The aim is to find the biaxial strain in the (001) plane at which the mean nearest-neighbour distance of Co2NiRh (Pmm2) comes to 2.4854 Å, within 0.0006 Å, using PBEsol calculations in VASP 6.6.1. Calculations can be carried out only at the following settings: -0.75, 0, +0.75 and +1.5 %.

The first run, at 0 %, gives 2.4781 Å. It is known that stretching a crystal usually moves its atoms apart. With the current value too low, the search moves to +0.75 %, and the run returns 2.4829 Å. Right direction, but not far enough yet. At +1.5 %, further along, the result is 2.4850 Å. That result lies within the tolerance, so the search stops here after three runs.